Biaxial strain in the (001) plane needed for a target density of Pt2NCl (P4_2)

Task: set the biaxial strain in the (001) plane so that the density of Pt2NCl (P4_2) is 8.52 g/cm³, within 0.01 g/cm³. Method: PET-OMat-S. Program: UPET. Runs are possible only at 0, +0.5, +1 and +1.5 %.

Run 1 is at +1.5 %. It gives 8.40 g/cm³. Result so far: too low. From physics, stretching a crystal usually lowers its density. The search therefore continues with +1 %, which gives 8.46 g/cm³.

A straight line through the last two runs reaches the target at about +0.50 %. The nearest available setting is +0.5 %. It gives 8.52 g/cm³. The target 8.52 g/cm³ is met within the tolerance. The search ends here.

The runs are collected in the table below. The order is that of execution.

```
strain (%)  density (g/cm³)
1.5                    8.40
1                      8.46
0.5                    8.52
```